Dependence of the strain normal to the plane of WS3 (ReO3 type) on the biaxial strain in the (111) plane

At what biaxial strain in the (111) plane does the strain normal to the plane of WS3 (ReO3 type) come to −3.3 %, within 0.3 %? To find out, calculations were run with PET-OMAD-S in UPET 0.3.1. Calculations are available only at the settings -2.4, -1.2, +1.2 and +2.4 %.

Starting at −2.4 %, the calculation produces 3.2 %. It is established that a crystal that is stretched in a plane usually gets thinner across it. Since the value so far is too high, the search moved to +1.2 %, where the calculation gave −1.7 %.

A linear estimate from the last two results places the target near +2.4 %. The closest setting that can be used is +2.4 %, and it yields −3.3 %. That result is within the tolerance, and the search is complete after three runs.